Here the question was which of 9 crystals of space group I4/mmm that contain phosphorus reaches a longitudinal speed of sound of 5.86 km/s, to within 0.07 km/s. The candidates were done one after another with PET-OMAD-S in UPET. Previous calculations provide the volume per atom of all candidates, as follows:

```
candidate  volume per atom (Å³)
Sc2PC2                    12.32
BaZn2P2                   20.51
SrRu2P2                   17.70
CaRu2P2                   15.62
SrPd2P2                   17.15
CaRh2P2                   15.26
KRh2P2                    19.41
YRu2P2                    15.23
LaNi2P2                   14.92
```

For crystals of space group I4/mmm that contain phosphorus, earlier results suggest a trend: the volume per atom and the longitudinal speed of sound tend to move in opposite directions, so those with a larger volume per atom mostly have a lower longitudinal speed of sound. This guides which one to pick.

Starting with SrPd2P2, the calculated longitudinal speed of sound is 5.12 km/s. The result is below the target. I therefore moved to a crystal with a smaller volume per atom, namely CaRh2P2 (15.26 Å³), which gives 6.01 km/s. Drawing a straight line through the last two points, the target should lie near a volume per atom of 15.58 Å³. The closest remaining candidate is CaRu2P2 at 15.62 Å³, which gives 5.84 km/s. This is close enough to the target of 5.86 km/s, so the search ends here, after three runs.